The aim is to identify the strain along [100] under uniaxial stress for which the density of SiGe5Sn2 (Pm) equals 4.953 g/cm³ to within 0.007 g/cm³. This is addressed by calculations with CP2K 2026.2 at the PBE+D3(BJ) level. The settings accessible to the calculations are restricted to 0, +1.5, +3 and +4.5 %.

The initial run is performed at 0 % and gives 5.094 g/cm³. The last value was found to be too high. This points to the side of +3 %, because stretching a crystal usually lowers its density, and a value of 5.004 g/cm³ was obtained with that setting. Assuming a linear dependence between the last two points, the target would be reached at about +4.7 %. At +4.5 %, the nearest setting available, 4.956 g/cm³ is obtained. This is within the tolerance of the target, 4.953 g/cm³, and the search was ended after three runs.